Which of 12 crystals that contain selenium has a minimum direct gap of 2.8 eV, within 0.1 eV? Calculations with PBE in CP2K are run for one candidate at a time. Before these calculations, all structures had been relaxed with PBEsol. The mean atomic mass of each candidate needs no new calculation. It is given in the table below.

| candidate | structure | mean atomic mass (u) |
|---|---|---|
| ScAlGaInSe6 | R3 | 73.03 |
| ZrHf3Se8 | Pmm2 | 104.87 |
| La2Se2O | P2_1/c | 90.35 |
| BaPSe3 | P2_1/c | 81.04 |
| Zr3TeSe3S2 | R3 | 78.03 |
| Mg5TeSe4 | I-4m2 | 56.50 |
| Zn5Se2S3 | R3m | 58.10 |
| Zn5Te4Se | I-4 | 91.63 |
| MgZnSe2 | P3m1 | 61.91 |
| Li4TeSeO8 | Amm2 | 25.88 |
| Pb2TeSe | Pmc2_1 | 155.24 |
| MgH2SeO5 | C2/c | 20.59 |

Earlier results for crystals that contain selenium show that the mean atomic mass and the minimum direct gap mostly move in opposite directions. This trend guides the choice of candidates.

1. BaPSe3 is calculated first. The result is 2.2 eV.
2. The result is below the target. Moving to a lower mean atomic mass leads to Zn5Se2S3, whose mean atomic mass is 58.10 u. The calculation gives 1.5 eV.
3. For Zn5Se2S3, the value moved the wrong way. The mean atomic mass alone does not determine the result. Further candidates are examined. Since the result is too low, a candidate with a lower mean atomic mass is chosen. MgH2SeO5 has a mean atomic mass of 20.59 u and gives 3.7 eV.
4. Drawing a straight line through the two latest results gives a mean atomic mass of roughly 35.94 u. Among those left, Li4TeSeO8 lies nearest, at 25.88 u. It yields 2.8 eV.

This crystal meets the target of 2.8 eV within the tolerance. Four runs were needed in total.